## Which of the crystals that contain magnesium has the wanted minimum direct gap

Which of 11 crystals that contain magnesium reaches a minimum direct gap of 3.98 eV, within 0.06 eV? PBEsol calculations in VASP test one candidate at a time. From earlier calculations, the candidates have the following volumes per atom:

| candidate | structure | volume per atom (Å³) |
|---|---|---|
| Mg6ZnO7 | C2/m | 9.4 |
| Mg2SnS3 | Immm | 19.8 |
| MgZn2O3 | R3 | 11.9 |
| Mg2GaCuTe4 | I-42m | 30.0 |
| MgCdTeSe | P3m1 | 30.5 |
| MgScGaC2 | P-4m2 | 14.4 |
| Mg4TeSeS2 | Cm | 25.8 |
| MgTiS3 | R-3 | 18.7 |
| Mg3ZnSe4 | R-3m | 19.8 |
| Mg3Te2S | P-3m1 | 22.8 |
| MgZnMo2O8 | P2 | 10.8 |

Among crystals that contain magnesium, those whose volume per atom is larger have mostly shown a smaller minimum direct gap in earlier results. The search uses this as a guide.

1. First up is Mg2GaCuTe4, at 0.90 eV.
2. To go up, the next choice is Mg6ZnO7, whose volume per atom of 9.4 Å³ is smaller. It gives 4.01 eV.

The result meets the target of 3.98 eV, which ends the search with this crystal.